This section determines the pressure at which NiRu3 (Pmmm) has a Fermi velocity of 3.723 ×10⁵ m/s, to within 0.005 ×10⁵ m/s, using rev-vdW-DF2 calculations in CP2K 2026.2. I could run the calculations only at the following settings: 0, 2.5, 5 and 7.5 GPa.

The first run, at 0 GPa, gave 3.683 ×10⁵ m/s. At the extreme setting used first, the result came out too low. This left settings on one side only, and the following run, at 5 GPa, gave 3.756 ×10⁵ m/s. From a straight line through the previous two runs, I estimated about 2.7 GPa. The nearest setting available was 2.5 GPa, where the value came out as 3.720 ×10⁵ m/s. The result meets the target of 3.723 ×10⁵ m/s within the tolerance, which ended the search after three runs.